## Finding the biaxial strain in the (100) plane that gives GeO2 (rutile) the wanted band gap

Here the target is a band gap of 3.320 eV for GeO2 (rutile), within 0.040 eV, and the quantity we vary is the biaxial strain in the (100) plane. Calculations are done with G0W0@PBE in VASP 6.6.1. Each crystal structure was first relaxed with PBE, and the calculations started from these geometries. Keep in mind that calculations are available only at -1, 0, +1 and +2 %, so the answer has to be one of these settings.

The calculation at 0 % comes out at 3.054 eV. The value is below the target. With only one point we cannot yet tell the direction, so we try +1 %, which gives 2.816 eV. Drawing a straight line through the last two results, we expect the target at about -1.1 %. The nearest setting we can use is -1 %, and it gives 3.303 eV. That is close enough to the target of 3.320 eV, and the search ends after three runs.